### Finding the crystal among crystals of space group R3m with the wanted maximum zone-centre phonon frequency without LO shift

Which of these 14 crystals of space group R3m has a maximum zone-centre phonon frequency without LO shift of 701.8 cm⁻¹, within 20.0 cm⁻¹? We calculate the maximum zone-centre phonon frequency without LO shift one candidate at a time with PET-OMAD-S in UPET 0.3.1.

The table below collects the volume per atom of each candidate, taken from earlier calculations.

```json
[
  {"candidate": "Al4As2PN", "volume per atom (Å³)": 18.89},
  {"candidate": "In5As3P2", "volume per atom (Å³)": 27.08},
  {"candidate": "NbVBC", "volume per atom (Å³)": 10.35},
  {"candidate": "Ta4B3", "volume per atom (Å³)": 13.07},
  {"candidate": "Bi3Sb", "volume per atom (Å³)": 33.26},
  {"candidate": "Ga2AsP", "volume per atom (Å³)": 21.37},
  {"candidate": "LaZnGaPt", "volume per atom (Å³)": 20.74},
  {"candidate": "AlInAsP", "volume per atom (Å³)": 24.08},
  {"candidate": "AlInB2N4", "volume per atom (Å³)": 9.23},
  {"candidate": "AlTlAsP", "volume per atom (Å³)": 24.86},
  {"candidate": "AuSbTe2", "volume per atom (Å³)": 26.34},
  {"candidate": "LiSiGe", "volume per atom (Å³)": 18.43},
  {"candidate": "Ti2Ta3Si2C3", "volume per atom (Å³)": 12.81},
  {"candidate": "MgTe", "volume per atom (Å³)": 33.34}
]
```

For crystals of space group R3m, past results suggest that a lower maximum zone-centre phonon frequency without LO shift usually comes with a larger volume per atom. We pick candidates with that in mind.

Starting with Ti2Ta3Si2C3, we get a maximum zone-centre phonon frequency without LO shift of 674.5 cm⁻¹.

Too low. Going to a smaller volume per atom, we tried NbVBC (10.35 Å³) and got 699.2 cm⁻¹.

This is the one we were looking for, found after two runs.